## Candidates from crystals that contain indium with a prescribed minimum direct gap

Which of 12 crystals that contain indium has a minimum direct gap of 1.6 eV within 0.1 eV? To answer this, candidates were calculated one after another using LDA as implemented in CP2K. The atomic positions and cell parameters used were those obtained from a previous r2SCAN relaxation. The candidates and their known mean atomic mass are as follows.

```
candidate          mean atomic mass (u)
In6Br5Cl (C2/m)                      94
AlGaIn4N6 (Cm)                       53
Al2GaInSbAs3 (Cm)                    73
InAgS2 (Pna2_1)                      72
In2O3 (Ia-3)                         56
Al2GaInN4 (Cm)                       37
ScIn2Cu3O6 (C2/m)                    47
Zn2AlIn3O8 (R-3m)                    45
Al3In5N8 (C2/m)                      48
Al2InP3 (Imm2)                       44
YInTeSe (Ima2)                      103
AlInAs2 (Pmn2_1)                     73
```

The choice of the next candidate draws on earlier results for crystals that contain indium, in which a higher mean atomic mass was mostly accompanied by a smaller minimum direct gap.

The first candidate is AlGaIn4N6, for which the minimum direct gap comes out at 0.6 eV. This is too low, so a crystal with a lower mean atomic mass was chosen next: Al2GaInN4, with a mean atomic mass of 37 u. It gives 1.9 eV. Joining the last two points by a straight line suggests a mean atomic mass of roughly 41 u. We therefore calculated Al2InP3 (44 u), the closest of those left, obtaining 1.6 eV. This is the crystal sought, identified after three runs.